**Crystals of space group Cmcm that contain oxygen screened for band gap**

Which of 11 crystals of space group Cmcm that contain oxygen has a band gap of 2.5 eV, within 0.1 eV? The band gap is calculated with PBEsol in GPAW 26.7.0, one candidate at a time.

The table lists the formation energy of each candidate from earlier calculations.

```
candidate  formation energy (eV/atom)
K2WOF4                          −2.28
Ge3N2O3                         −0.92
BaO2                            −1.88
MnAgO2                          −1.05
MgGeO3                          −2.11
SrCuSeO                         −1.28
SrO2                            −1.94
Cs2PbO3                         −1.28
SrCoTeO                         −1.07
Ca4SbPO                         −1.67
La3NbO7                         −3.36
```

Among crystals of space group Cmcm that contain oxygen, those with a higher formation energy mostly have a smaller band gap. We use this trend to choose the next candidate.

The search begins with MgGeO3. The result is 2.8 eV.

The result is above the target, so we pick a crystal with a higher formation energy. This is SrO2, with −1.94 eV/atom. It yields 2.6 eV.

Its result meets the target of 2.5 eV. This crystal is the answer.